### Finding the biaxial strain in the (0001) plane that gives AlGaAsN (P3m1) a chosen volume per atom

Runs in SevenNet 0.13.0 with SevenNet-l3i5 are used to find the biaxial strain in the (0001) plane at which the volume per atom of AlGaAsN (P3m1) comes to 17.223 Å³, to within 0.040 Å³. No setting other than -2, -1, 0, +1 and +2 % can be run.

Starting at +2 %, the value comes out at 17.301 Å³. So far the result is too high. It is known that stretching a crystal usually gives it more volume. The search therefore moves to 0 %, which gives 16.900 Å³. With the target between the results at 0 % and +2 %, the run at +1 % comes next and gives 17.104 Å³. No available setting reaches 17.223 Å³ within the tolerance. The target sits between the neighbouring settings +1 % and +2 %, and a straight line between their results meets it at about +1.6 %. The nearer of the two is +2 %, which gives 17.301 Å³.